The aim is to identify which of 11 films with (110) faces has an electron affinity of 2.139 eV, within 0.100 eV. The electron affinity is calculated for one candidate at a time with HSE06@PBE in GPAW. These calculations start from structures relaxed with a different method, PBEsol. The table below lists the band gap of the candidates, as determined in earlier calculations.

```
candidate     crystal structure                     film  band gap (eV)
BeTe(110)           zinc blende                    5.9 Å           1.82
LiAgCl2(110)                  –   7 Å, Ag at the surface           3.51
CaSO4(110)                F-43m                   12.0 Å           6.55
CdS(110)            zinc blende                   18.6 Å           2.25
GaInP2(110)               I-42d                    4.0 Å           2.50
AlP(110)            zinc blende                   15.5 Å           1.93
SrTe(110)             rock salt                   11.7 Å           2.17
CdO(110)                      –   9 Å, Cd at the surface           1.39
Zn3Se2O(110)                  –   12 Å, O at the surface           1.41
Hg3SeS2(110)                  –  12 Å, Se at the surface           1.03
MgCdSe2(110)             Pmn2_1                    7.6 Å           1.87
```

Among films with (110) faces, a larger band gap has mostly been found together with a smaller electron affinity in earlier results, and the search is guided accordingly.

A first calculation for SrTe(110) gave an electron affinity of 2.314 eV. To bring the value down, the search moved to a larger band gap: CdS(110), with 2.25 eV, gave 4.386 eV. Contrary to expectation, CdS(110) gave a result further from the target, so the band gap cannot serve as the sole guide. Further candidates are considered. Since the value was above the target, CaSO4(110) was tried next, with a larger band gap of 6.55 eV. The result was 2.112 eV. The value falls within the tolerance, so the search was stopped at this crystal.